**Target volume per atom of Li4PCl (R-3m): scan over biaxial strain in the (0001) plane**

We searched for the biaxial strain in the (0001) plane that brought the volume per atom of Li4PCl (R-3m) to 17.34 Å³, within 0.06 Å³, using PBEsol calculations in VASP 6.6.1. Calculations were possible only at -4.5, -3, -1.5 and 0 %, so the search was restricted to these settings.

We started at 0 %, which gave 17.74 Å³.

The value at that point was too high. Since stretching a crystal usually gives it more volume, the next run used -1.5 %, which gave 17.32 Å³.

This was close enough to the target, and we stopped the search at that point.

An interpolation between the runs gave about -1.43 % as the setting for exactly 17.34 Å³.